The density of Co5Cu3 (R-3m) as a function of biaxial strain in the (0001) plane

We want to find the biaxial strain in the (0001) plane at which Co5Cu3 (R-3m) has a density of 8.90 g/cm³, to within 0.01 g/cm³. The calculations use PET-OMat-S in UPET. Keep in mind that the runs are limited to 0, +0.75, +1.5 and +2.25 %.

A first run at 0 % comes out at 8.99 g/cm³.

We are too high at the moment. Recall that stretching a crystal usually lowers its density. Following that, we try +0.75 % next, which gives 8.90 g/cm³.

With 8.90 g/cm³ at +0.75 %, we have reached the target of 8.90 g/cm³ after two runs.